**Search over strain along [001] under uniaxial stress for a target band gap of LaYAl2O6 (I-42m)**

The target is a band gap of 3.809 eV for LaYAl2O6 (I-42m), with a tolerance of 0.010 eV. The setting varied is strain along [001] under uniaxial stress, and each point is calculated with PBEsol in the unnamed plane-wave code. Only -4.5, -3, -1.5 and 0 % can be used as settings for the runs.

A first calculation at 0 % returns 3.618 eV. Since the first run, at the extreme setting, came out too low, the search can only move in one direction. -3 % comes next and gives 3.805 eV. That matches the target of 3.809 eV within the tolerance, and the search stops here.